# Setting the Fermi velocity of TiNbGe2 (Amm2) through the choice of biaxial strain in the (100) plane

We seek the biaxial strain in the (100) plane at which the Fermi velocity of TiNbGe2 (Amm2) reaches 5.3 ×10⁵ m/s within 0.1 ×10⁵ m/s, using calculations with PBEsol in SIESTA 5.4.2. Computations were restricted to -0.75, 0, +0.75 and +1.5 %.

The first run, at 0 %, gives 5.7 ×10⁵ m/s. This exceeds the target, and a single point does not show which way to move. A run at -0.75 % gives 6.0 ×10⁵ m/s. From a straight line through the last two results, the target lies at about +1.00 %. We run at +0.75 %, the nearest setting available, and obtain 5.3 ×10⁵ m/s. This lies within tolerance, so the search stops after three runs.

The table below gives every run in chronological order.

\begin{tabular}{lr}
\hline
strain (\%) & mean Fermi velocity (×10⁵ m/s) \\
\hline
0 & 5.7 \\
-0.75 & 6.0 \\
0.75 & 5.3 \\
\hline
\end{tabular}